Selection of a crystal with a given ionisation energy from a set of films with (11-20) faces

Which of 10 films with (11-20) faces has an ionisation energy of 5.4 eV, to within 0.2 eV, is determined by calculating one candidate after another with HSEsol in VASP 6.6.1. The crystal structures were relaxed beforehand with LDA. The following table lists the band gap of the candidates as determined in earlier calculations.

\begin{tabular}{lrrr}
\hline
candidate & crystal structure & film & band gap (eV) \\
\hline
ScAlCu2O4(11-20) & P-3m1 & 7.5 Å & 3.023 \\
Hg2TeSe(11-20) & P3m1 & 4.4 Å & 2.266 \\
BP(11-20) & wurtzite & 7.9 Å & 1.818 \\
ScAlN2(11-20) & R3m & 9.7 Å & 3.098 \\
NaYF4(11-20) & R-3m & 7.7 Å & 7.997 \\
Na2YTlF8(11-20) & – & 8 Å, Tl at the surface & 5.417 \\
Al2InSb3(11-20) & P3m1 & 6.6 Å & 0.513 \\
NaNbSeS(11-20) & P-6m2 & 8.5 Å & 0.467 \\
Cd2TeSe(11-20) & P3m1 & 8.8 Å & 2.366 \\
AlIn2Sb3(11-20) & P3m1 & 4.5 Å & 1.779 \\
\hline
\end{tabular}

The choice of the next candidate was guided by earlier results for films with (11-20) faces, according to which the ionisation energy mostly rises with the band gap.

Starting with Na2YTlF8(11-20), a value of 9.2 eV is obtained. A crystal with a smaller band gap is required because the result lies above the target. NaNbSeS(11-20), with a band gap of 0.467 eV, is calculated next and gives 4.1 eV. Assuming a linear relation between the last two points, the target corresponds to a band gap of roughly 1.729 eV. Among the candidates left, AlIn2Sb3(11-20) is closest at 1.779 eV, and it yields 5.4 eV. This is within the tolerance of the target, 5.4 eV, and this crystal is therefore identified as the one sought. The search ended after three runs.